The mean nearest-neighbour distance of Ge4Se3S (Pm) should come to 2.57 Å, within 0.01 Å. Runs with rVV10 in VASP search for the share of Se replaced by Te that gives it. Settings are limited to 0, 33.3, 66.7 and 100 %.

Starting at 100 % gives 2.74 Å. Because the first run already sits at the end of the available range and its result is too high, the search continues on the one remaining side with 66.7 %, which yields 2.62 Å. The last step went the right way but not far enough, so the next run goes further, to 33.3 %: 2.59 Å. A straight line through the last two runs reaches the target at about 11 %. The nearest available setting, 0 %, gives 2.57 Å. This meets the target of 2.57 Å within tolerance, and no further runs are needed.